### Matching a required minimum direct gap within crystals that contain aluminium

Out of 11 crystals that contain aluminium, I want one whose minimum direct gap comes to 0.427 eV within 0.090 eV. The calculations use PBE in ABINIT, and I do them for one candidate at a time. For each candidate, the formation energy is known from earlier calculations:

\begin{tabular}{lrr}
\hline
candidate & structure & formation energy (eV/atom) \\
\hline
YScAl2O6 & R32 & -3.201 \\
MgAlInO4 & R3m & -2.356 \\
Al2SbP & P3m1 & -0.313 \\
Ba2TaAlO6 & P4/mmm & -2.926 \\
AlGa4P5 & Cm & -0.474 \\
AlGa2InSe6 & Cm & -0.549 \\
Al2GaIn3N6 & Cm & -0.424 \\
Al6SbAs2P3 & P3m1 & -0.461 \\
Al4As3P & P3m1 & -0.515 \\
Al3As2P & I-4m2 & -0.533 \\
AlInO3 & R32 & -2.147 \\
\hline
\end{tabular}

Earlier results for crystals that contain aluminium show that those with a higher formation energy mostly have a smaller minimum direct gap. This relation guides the choice among the candidates. I began with AlInO3. Its minimum direct gap comes out as 2.610 eV. Since the result is above the target, I picked a crystal with a higher formation energy: Al2SbP, at -0.313 eV/atom. It gives 0.235 eV. A straight line through the last two points gives a target formation energy of roughly -0.461 eV/atom. Among those left, Al6SbAs2P3 is closest at -0.461 eV/atom, and its result is 0.423 eV. This crystal meets the criterion, so I stopped after three runs.